For TiC (rock salt), we search for the pressure that brings the volume per atom to 9.28 Å³, within 0.02 Å³. Each run uses LDA in CP2K 2026.2. The available runs use 0, 4, 8 and 12 GPa, and nothing lies in between.

The search begins at 4 GPa, which gives 9.51 Å³. So far the value is too high. We know that pressure lowers the volume per atom. This points to 8 GPa as the next setting, and it yields 9.39 Å³. From a straight line through the last two points, the target lies at about 11.7 GPa. The nearest setting, 12 GPa, gives 9.28 Å³. With 9.28 Å³ at 12 GPa, the result lies close enough to 9.28 Å³, and the search ends after three runs.